For ZnSe (zinc blende), the pressure is varied until the change in volume per atom is −0.991 % within 0.100 %. All runs use PBEsol in GPAW 26.7.0. Calculations can be run at 0.5, 1, 1.5 and 2 GPa only.

At 1.5 GPa the result is −2.120 %. This is too low, and one run does not show which way to go. A second run at 1 GPa gives −1.431 %. The last two runs, joined by a straight line, put the target at about 0.68 GPa. The run at 0.5 GPa, nearest available, gives −0.715 %. No setting meets the tolerance. The target of −0.991 % lies between the results for the neighbouring settings 0.5 GPa and 1 GPa, but neither is close enough. The closer is 0.5 GPa, with −0.715 %. A straight line between the two reaches the target at about 0.69 GPa.

Each run described above appears in the following table, in chronological order.

<table>
<tr><th>pressure (GPa)</th><th>change in volume (%)</th></tr>
<tr><td>1.5</td><td>−2.120</td></tr>
<tr><td>1</td><td>−1.431</td></tr>
<tr><td>0.5</td><td>−0.715</td></tr>
</table>